The volume per atom of SiGe (P3m1) depends on the pressure, and LDA runs in CP2K are used to find where it reaches 20.6 Å³, within 0.1 Å³. The workflow accepts 0, 1.5, 3, 4.5 and 6 GPa as settings and no others.

Starting at 4.5 GPa, the run returns 19.6 Å³. The result is too low, and because pressure lowers the volume per atom, the search moves to 1.5 GPa. This run gives 20.2 Å³. From the last two runs, a linear estimate places the target at about -0.5 GPa. At 0 GPa, the nearest setting available, the result is 20.6 Å³. The result matches the target 20.6 Å³ within the tolerance, so no further runs are needed.